The search concerns AlOs (CsCl type): which share of Os replaced by Ru gives a transverse speed of sound of 3.31 km/s, within 0.03 km/s? It is carried out with PET-OMAD-S in UPET. The available settings are limited to 0, 25, 50, 75 and 100 %.

At 25 %, the first result is 2.99 km/s. This lies below the target. For a second point, the run at 75 % gives 3.29 km/s. The target is reached within the tolerance, and the search is stopped.